### In search of the right pressure: the density of AlGaIn2P4 (R3m)

Using r2SCAN+D3(BJ) in VASP, I looked for the pressure at which the density of AlGaIn2P4 (R3m) equals 4.217 g/cm³ to within 0.007 g/cm³. Only the following settings could be computed: 0, 1, 2 and 3 GPa.

At 3 GPa, the result is 4.269 g/cm³.

So far the value was too high. It is well established that pressure raises the density, so the next setting to try was 2 GPa, and it gave 4.222 g/cm³.

This is within the tolerance, so the search is over.